## Reaching a target lattice parameter c in Mg2ZnO3 (Pmmm) by varying the pressure

The question addressed by these PBEsol calculations in GPAW 26.7.0 is at which pressure the lattice parameter c of Mg2ZnO3 (Pmmm) equals 8.930 Å, within a tolerance of 0.005 Å. Only the settings 0, 1.5, 3, 4.5 and 6 GPa were available for the runs.

At 1.5 GPa, the first calculation gives a value of 8.955 Å.

At this point the result is too high. It is known that pressure usually shortens the lattice parameters. This points the search toward 3 GPa, where the value is 8.930 Å. This is within the tolerance of the target, so the search ends here.